At what biaxial strain in the (001) plane does the band gap of SiGeSn2O8 (Cmmm) come to 2.415 eV, within 0.020 eV? I answered this with HSE06 calculations in VASP. The geometries come from an earlier relaxation with PBE. The calculations were limited to the settings 0, +1.5, +3 and +4.5 %. Any answer therefore refers to one of these values rather than to a point in between.

At +3 %, the first calculation gives 2.525 eV. As the value is too high and the right direction is not yet known, the next run was at +4.5 %. It gives 2.417 eV. Since this is within the tolerance, the search stopped at this point, having taken two runs.